The pressure at which the density of InCuO (Pma2) reaches 7.301 g/cm³, within 0.050 g/cm³, is sought by calculations with SevenNet-0 in SevenNet 0.13.0. No settings other than 0, 2, 4 and 6 GPa were considered in the runs.

Starting at 0 GPa, a value of 6.183 g/cm³ is obtained. It is known that pressure raises the density. As the current value is too low, 4 GPa is run next and gives 7.074 g/cm³. The direction was correct, though the target was not yet reached. At 6 GPa, further along, 7.281 g/cm³ is obtained. The target of 7.301 g/cm³ is met within the tolerance, and the search is stopped.